Calculations with PBE, carried out in VASP, were used to determine the biaxial strain in the (010) plane at which the volume per atom of ZrSi5N8 (Pm) equals 11.387 Å³ within 0.040 Å³. Results exist for the settings -1.5, 0, +1.5 and +3 % only. Intermediate settings were not computed.

A first calculation at 0 % gives 11.677 Å³. As stretching a crystal usually gives it more volume, and the value obtained so far was too high, the search continued with -1.5 %. The result was 11.412 Å³. With this result the target of 11.387 Å³ is met within the tolerance, and the search ends.